Selecting one of the crystals that contain tungsten by its formation energy

A crystal with a formation energy of -1.818 eV/atom, within 0.090 eV/atom, is sought among 9 crystals that contain tungsten. One candidate at a time is calculated with PBE in VASP. Earlier calculations provide the volume per atom for every candidate. The following table collects these values.

| candidate | structure | volume per atom (Å³) |
|---|---|---|
| W2SiGeO8 | Cmm2 | 10.2 |
| Mn11W6B5 | C2/m | 11.2 |
| Ni2W3 | I4/mmm | 14.0 |
| Li6WO6 | R-3 | 10.0 |
| HfWSiC | Pmmm | 14.5 |
| Au5W3 | Im-3m | 17.2 |
| OsWP4 | Cm | 14.8 |
| MnW | Cmmm | 13.9 |
| NbW2Mo3 | Cmm2 | 16.3 |

Earlier results are available for crystals that contain tungsten. They show that the formation energy mostly rises with the volume per atom, so a larger volume per atom points to a higher formation energy. This guides the selection. The search starts with Mn11W6B5, which gives -0.187 eV/atom. Since the value is too high, Li6WO6 is taken next for its smaller volume per atom of 10.0 Å³. The result is -2.116 eV/atom. From a straight line through the last two results, the target lies at a volume per atom of about 10.2 Å³. The next candidate is W2SiGeO8, with 10.2 Å³. Its result is -1.845 eV/atom. The result agrees with the target of -1.818 eV/atom within the tolerance. This crystal is the one looked for.